How the shear strain between [110] and [001] changes the mean nearest-neighbour distance of GaSb (zinc blende)

We want the mean nearest-neighbour distance of GaSb (zinc blende) to equal 2.655 Å, within 0.001 Å. The setting we vary is the shear strain between [110] and [001]. Each run is a MACE-MPA-0 calculation in MACE 0.3.16. Keep in mind that only a few settings are available. They are 0, +2.25, +4.5 and +6.75 %.

Our starting point is 0 %. There the calculation gives 2.686 Å. The first run sat at one end of the range of settings, and its result came out too high. That leaves settings on one side only. The next run, at +4.5 %, gives 2.665 Å. A straight line through the two latest points crosses the target at roughly +6.6 %. So we go to +6.75 %, the nearest setting. This gives 2.656 Å. This result is within the tolerance. No more runs are needed.